Which of 10 crystals that contain rubidium has a minimum direct gap of 1.56 eV, within 0.20 eV? We calculated the minimum direct gap with PBE in SIESTA, one candidate at a time. The candidates and their volume per atom, taken from earlier calculations, are given below.

| candidate | volume per atom (Å³) |
|---|---|
| Rb2PdCl4 (P4/mmm) | 32.5 |
| RbKH2 (R-3m) | 25.5 |
| Rb2S3 (Cmc2_1) | 31.0 |
| RbYSeO (Pmm2) | 30.5 |
| RbYF4 (R-3m) | 17.7 |
| RbSbF6 (R-3) | 17.3 |
| RbScF4 (P4/mbm) | 17.2 |
| Rb2PtF6 (P-3m1) | 17.7 |
| RbKTa2O6 (Amm2) | 13.3 |
| RbInTe2 (I4/mcm) | 38.1 |

For crystals that contain rubidium, earlier results show that the minimum direct gap is mostly smaller where the volume per atom is larger. The search made use of this.

RbScF4 was calculated first. It gives 6.11 eV. The result exceeds the target. Rb2PdCl4, with its larger volume per atom of 32.5 Å³, gives 1.59 eV. The result lies within the tolerance. This crystal is the one sought for a target of 1.56 eV, found after two runs.